Target: a lattice parameter c of 4.37 Å ± 0.03 Å for ScNi5 (P6/mmm). The setting varied is share of Ni replaced by Pt, and each run is a MACE-MPA-0 calculation in MACE 0.3.16. The available settings are limited to 0, 20, 60, 80 and 100 %.

Run 1 is at 20 % and gives 4.00 Å. Being too low, the first result leaves the direction open. A second run at 60 % returns 4.37 Å. This meets the target within the tolerance, and the search finished after two runs.